### Effect of strain along [0001] under uniaxial stress on the uniaxial stress of GaB12C2 (R-3m)

At which strain along [0001] under uniaxial stress does the uniaxial stress of GaB12C2 (R-3m) reach 9.7 GPa, within 1.0 GPa? Calculations with PBEsol in GPAW 26.7.0 answer this. The data set covers -2.4, -1.2, +1.2 and +2.4 % and no other settings.

Run 1 is at +1.2 %. The result is 5.3 GPa. Because more stretching needs more tensile stress, a value that is too low calls for a move to +2.4 %. The run with +2.4 % gives 10.3 GPa. Result: +2.4 %, with 10.3 GPa. This meets the target. The search used two runs. An interpolation between the runs gives exactly 9.7 GPa at about +2.26 %.